**A wanted electron mean free path at 300 K and where to find it among crystals that contain aluminium**

In this example we search 13 crystals that contain aluminium for an electron mean free path at 300 K of 6.24 nm, allowing 0.60 nm, and we calculate the electron mean free path at 300 K of one candidate at a time with PBEsol in the unnamed plane-wave code. The table below gives the Drude plasma energy of every candidate, taken from earlier calculations.

| candidate | structure | Drude plasma energy (eV) |
|---|---|---|
| AlCuAu2 | I-4m2 | 6.49 |
| TiAl3 | Cmmm | 5.32 |
| TiAlCu | I4mm | 3.80 |
| TiAl3 | Pmmm | 4.05 |
| TiAl2Ni | P4/mmm | 4.31 |
| AlAu5 | P-62m | 7.44 |
| AlGaCo2 | Heusler | 4.17 |
| ZrAl | Cmcm | 4.28 |
| Nb2AlC | R-3m | 4.49 |
| SrAl2 | cubic Laves | 5.18 |
| Al3NiCuIr | P4mm | 4.49 |
| LaAl2 | cubic Laves | 3.73 |
| Al3NiRu2 | P4/mmm | 5.39 |

Among crystals that contain aluminium, a higher Drude plasma energy has mostly gone together with a longer electron mean free path at 300 K in earlier results. We use this trend to decide which candidate to try next.

1. For the first candidate, TiAl3 (Cmmm), the electron mean free path at 300 K comes to 10.19 nm.
2. As the last result is too high, we pick SrAl2, whose Drude plasma energy of 5.18 eV is lower, and find 7.81 nm.
3. Since the result is too high, Al3NiCuIr comes next. Its Drude plasma energy of 4.49 eV is lower. The calculation gives 20.27 nm.
4. The result for Al3NiCuIr moved away from the target, against the rule of thumb, so the Drude plasma energy is evidently not all that counts. We nevertheless continue the search. Since the result is too high, LaAl2 comes next. Its Drude plasma energy of 3.73 eV is lower. The calculation gives 4.07 nm.
5. A straight line through the last two results puts the target at a Drude plasma energy of about 3.83 eV. Of the crystals left, TiAlCu comes nearest, with 3.80 eV, and it gives 6.26 nm.

With this result inside the tolerance, we have found the crystal we were looking for.